The aim is to find which of 12 crystals that contain oxygen has an effective electron mass of 2.71 mₑ, within 0.10 mₑ, calculating one candidate at a time with PBEsol in FLEUR. The crystal structures used here had been relaxed beforehand with r2SCAN. Earlier calculations already provide band gap for all candidates, summarised in this table.

| candidate | structure | band gap (eV) |
|---|---|---|
| BaSr5O6 | P-62m | 2.833 |
| ScTaSn2O6 | Fm-3m | 1.783 |
| ScAlO3 | I4/mcm | 2.776 |
| Si2SnPbO8 | Cmmm | 0.967 |
| Ca2SiGeO6 | Fm-3m | 2.168 |
| ScAlO3 | C2/c | 4.003 |
| Sn2SeO3 | R-3m | 1.610 |
| ScAlO3 | R3c | 4.693 |
| Zn2AlInO5 | P6_3/mmc | 1.600 |
| SrTi2PbO6 | P4/mmm | 1.882 |
| HfCdMoO6 | P312 | 2.115 |
| Mg2TaAlO6 | Fm-3m | 1.651 |

Earlier results for crystals that contain oxygen show that those with a larger band gap mostly have a larger effective electron mass. This guides the choice among the candidates.

Starting with Zn2AlInO5, the calculation gives 0.25 mₑ. Since the result is too low, ScAlO3 (R3c) is chosen next for its larger band gap of 4.693 eV, and it gives 2.65 mₑ. Here the result is within the tolerance around the target 2.71 mₑ, so this is the crystal sought.